For AlGa5As6 (C222), we vary the biaxial strain in the (001) plane until the strain normal to the plane matches -1.1 % to within 0.2 %, calculated with GFN1-xTB in tblite. Only the settings -2, -1, +1 and +2 % are admissible for the calculations.

We start at -2 % and obtain 1.9 %.

The value obtained so far is too high. It is known that a crystal that is stretched in a plane usually gets thinner across it, so the search moves to -1 % and obtains 0.9 %.

A straight line through the last two runs reaches the target at about +1.0 %. The nearest available setting, +1 %, gives -1.0 %.

No further adjustment is required, as this result meets the tolerance.